One candidate at a time, PBE calculations in VASP are used to find which of 10 crystals that contain bismuth reaches a volume per atom of 22.86 Å³, to within 0.80 Å³.

Already available for all candidates is the mean atomic mass:

```
candidate     structure  mean atomic mass (u)
HgBi2            P6/mmm                206.18
Y11Co4Bi9          Cmmm                128.94
BaNaZrBiO6        F-43m                 55.65
RbBi2       cubic Laves                167.81
VSi2BiS2           P4mm                 63.37
Cs4VBiCl12         R-3m                 67.61
In5Bi3              R3m                150.13
BiSb3Te5Se           Cm                129.12
In5Bi              R-3m                130.51
YAl2BiO6          I-42m                 44.78
```

The selection was guided by earlier results for crystals that contain bismuth, according to which those with a higher mean atomic mass mostly have a larger volume per atom. The search begins with RbBi2, which gives 38.29 Å³. The value exceeds the target. A lower mean atomic mass is chosen, that of Cs4VBiCl12 (67.61 u), giving 34.43 Å³. To bring the value down, YAl2BiO6 is calculated (mean atomic mass 44.78 u, lower): 10.67 Å³. A straight line through the last two results puts the target at a mean atomic mass of about 56.49 u. Of those left, BaNaZrBiO6 comes nearest (55.65 u) and gives 14.83 Å³. By the linear estimate, the mean atomic mass should be about 76.63 u. Nearest among the remaining crystals: VSi2BiS2, 63.37 u, giving 17.77 Å³. Closest result so far: 17.77 Å³, for VSi2BiS2. By the guiding rule and the computed values, the wanted mean atomic mass should fall between 63.37 u and 67.61 u. No untried candidate is found there, so the search toward 22.86 Å³ is closed after five runs.